Worked exercise: setting the density of AlAuTeSe (Pmm2) through the pressure

The exercise asked at which pressure the density of AlAuTeSe (Pmm2) reached 7.99 g/cm³, within 0.06 g/cm³. Calculations with r2SCAN+D3(BJ) in VASP were used to answer it. Calculations were limited to the settings 0, 2, 4, 6 and 8 GPa.

Starting at 0 GPa, we found 7.21 g/cm³.

The result so far was too low. Since pressure raises the density, the next run used 4 GPa, which gave 7.96 g/cm³.

The result was close enough to 7.99 g/cm³, within the tolerance, and the search stopped here.